Task: find the thickness of a hydrogen-capped film with (110) faces that gives SiGe (zinc blende) an ionisation energy of 4.723 eV, within 0.020 eV. The answer comes from vdW-DF-cx calculations done in SIESTA 5.4.2. Only 3.9, 5.9, 7.9 and 9.8 Å are possible as settings for the runs.

Starting at 9.8 Å, the calculation gives 4.545 eV. The result of the first run, taken at an end of the available settings, is too low. This leaves the settings on one side only. With 5.9 Å, the calculation gives 4.734 eV. This is within the tolerance. The search is complete.